Which of 12 crystals of space group P-1 has a maximum zone-centre phonon frequency without LO shift of 918.8 cm⁻¹, within 30.0 cm⁻¹? We calculate the maximum zone-centre phonon frequency without LO shift for one candidate at a time with PBEsol in the unnamed code.

The table lists the mean atomic mass of each candidate. These values are already known.

```json
[
  {"candidate": "KTlAs2F12", "mean atomic mass (u)": 38.8},
  {"candidate": "TaVS5", "mean atomic mass (u)": 56.0},
  {"candidate": "NbAlO4", "mean atomic mass (u)": 30.6},
  {"candidate": "LuV4AgO12", "mean atomic mass (u)": 37.7},
  {"candidate": "LiGaMo2O8", "mean atomic mass (u)": 33.0},
  {"candidate": "GaIn3Te4", "mean atomic mass (u)": 115.6},
  {"candidate": "RbKAs2F12", "mean atomic mass (u)": 31.4},
  {"candidate": "TaVO5", "mean atomic mass (u)": 44.6},
  {"candidate": "Ba2LaRuO6", "mean atomic mass (u)": 61.1},
  {"candidate": "TaVSe5", "mean atomic mass (u)": 89.5},
  {"candidate": "NbBiO4", "mean atomic mass (u)": 61.0},
  {"candidate": "NbAsO4", "mean atomic mass (u)": 38.6}
]
```

In earlier results for crystals of space group P-1, the mean atomic mass and the maximum zone-centre phonon frequency without LO shift mostly move in opposite directions. A higher mean atomic mass points to a lower maximum zone-centre phonon frequency without LO shift. This guides the search.

First candidate: Ba2LaRuO6. Result: 729.2 cm⁻¹. Too low. We pick a candidate with a lower mean atomic mass, TaVO5 (44.6 u). The result is 938.2 cm⁻¹. This is the one that was looked for. The search stops after two runs.